To find which of 11 crystals that contain bromine has a Young's modulus within 1 GPa of 39 GPa, I calculated the candidates in turn with PET-MAD-S 1.6, using UPET 0.3.1.

Earlier calculations give the volume per atom for each candidate, as follows:

| candidate | structure | volume per atom (Å³) |
|---|---|---|
| Pb2SbBr | P4/mmm | 33.250 |
| KLi3Tl2I3Br3 | Cm | 31.132 |
| Li4AgBr5 | I4/mmm | 21.603 |
| Cs3IBr2 | P-6m2 | 51.544 |
| Cu4Br3Cl | Pm-3m | 18.394 |
| Cs4Au4I3Br9 | Amm2 | 36.566 |
| PdAsBr | P2_12_12_1 | 22.286 |
| Sc2PBr2Cl | Pmmm | 24.801 |
| Mg2AsBr | R3m | 28.720 |
| Rb2SI3Br3 | R3m | 36.239 |
| La2I3Br3 | P-6 | 35.318 |

The choice was guided by earlier results on crystals that contain bromine: those with a larger volume per atom mostly have a lower Young's modulus.

For Pb2SbBr, my first calculation, I got 19 GPa.

That was too low. I tried PdAsBr next, with a volume per atom of 22.286 Å³, which is smaller, and found 39 GPa.

The calculation for PdAsBr gives 39 GPa, which meets the target. That was after two runs.